At what share of Zn replaced by Mg does the band gap of Zn2CdO3 (R3) come to 1.53 eV, within 0.07 eV? To answer this, we ran calculations with r2SCAN in VASP at a sequence of settings. Our runs are restricted to 0, 25, 50, 75 and 100 %, which means any answer must come from among these points.

The search opened with a run at 75 %, which gave 1.82 eV.

Since the value was above the target and one run alone gave no indication of direction, we tried 25 % next and obtained 0.96 eV.

A straight line through the last two runs reaches the target at about 58 %. The nearest available setting is 50 %, and the run there gave 1.51 eV.

That is close enough to the target of 1.53 eV, and no further runs were needed.